Out of 11 crystals that contain tantalum, I looked for one with a density of states near the Fermi level of 0.704 states/eV per atom, within 0.020 states/eV per atom. Each candidate was calculated in turn using r2SCAN+SOC in the unnamed plane-wave code. Earlier calculations give the volume per atom for every candidate, as shown in the following table.

<table>
<tr><th>candidate</th><th>volume per atom (Å³)</th></tr>
<tr><td>HfTaVC3 (Imm2)</td><td>10.87</td></tr>
<tr><td>Ti2Ta2CN (P3m1)</td><td>13.15</td></tr>
<tr><td>TiTaAl4 (Amm2)</td><td>15.78</td></tr>
<tr><td>Ta3SiGe4 (P-43m)</td><td>24.13</td></tr>
<tr><td>TaNb2W5 (I4/mmm)</td><td>16.57</td></tr>
<tr><td>TaN (NiAs type)</td><td>10.58</td></tr>
<tr><td>LuTaN2 (P6_3/mmc)</td><td>11.53</td></tr>
<tr><td>TaP (P6_3/mmc)</td><td>15.91</td></tr>
<tr><td>Zr2TaWN2 (P4mm)</td><td>14.77</td></tr>
<tr><td>Zr3TaC4 (Pm-3m)</td><td>12.48</td></tr>
<tr><td>HfTa2C3 (I4/mmm)</td><td>11.49</td></tr>
</table>

Previous results indicate that, for crystals that contain tantalum, those with a larger volume per atom tend to have a higher density of states near the Fermi level as well. I used this to select the candidates.

The calculation for HfTaVC3, the first candidate, gives 0.380 states/eV per atom. As this is too low, a crystal with a larger volume per atom was needed, and TaP, at 15.91 Å³, gives 0.585 states/eV per atom. The value is below the target, so the next candidate has a larger volume per atom. This is TaNb2W5 (16.57 Å³), which gives 0.444 states/eV per atom. This is further from the target than before, despite the volume per atom of TaNb2W5, so the volume per atom alone cannot guide the search. I carried on nonetheless. Since the result is too low, I moved to Ta3SiGe4, whose volume per atom is larger at 24.13 Å³, and this gives 0.696 states/eV per atom. Ta3SiGe4 comes out at 0.696 states/eV per atom, which meets the target of 0.704 states/eV per atom, so four runs were enough.